The task is to find one of 10 crystals that contain gallium whose band gap is 1.1 eV, within 0.1 eV. The band gap is obtained from calculations with SCAN in VASP, made for a single candidate at a time.

As a starting point, the following table lists the mean nearest-neighbour distance for each candidate, as known from earlier calculations.

```
candidate     structure  mean nearest-neighbour distance (Å)
TiGa2            P6/mmm                                 2.60
Ga2BP3             P3m1                                 2.16
Ga5Sb2P3            R3m                                 2.41
GaInSb2           P-4m2                                 2.71
Ga3AlAs4          P-43m                                 2.45
GaAlN2            P-4m2                                 1.90
Al2Ga2SbAs3        Cmm2                                 2.49
GaAgHg2S4        Pmn2_1                                 2.38
ScGa3        Cu3Au type                                 2.88
Al2GaInP4            Pm                                 2.38
```

Earlier results for crystals that contain gallium show that those with a larger mean nearest-neighbour distance mostly have a smaller band gap. This guides the choice among the candidates. Taking GaAlN2 as the first candidate, we obtain a band gap of 3.3 eV. As the last result is too high, we move to Al2Ga2SbAs3, whose mean nearest-neighbour distance is larger at 2.49 Å, and obtain 0.6 eV. Since the result falls short of the target, we turn to a smaller mean nearest-neighbour distance and take GaAgHg2S4, with 2.38 Å, which gives 0.5 eV. With GaAgHg2S4 the result moves away from the target rather than towards it. The mean nearest-neighbour distance is thus not all that matters, though it still guides the further search. To raise the result, a crystal with a smaller mean nearest-neighbour distance is chosen, namely Ga2BP3 at 2.16 Å, and it yields 1.1 eV. This meets the target 1.1 eV within the tolerance, and the search among the crystals concludes after four runs.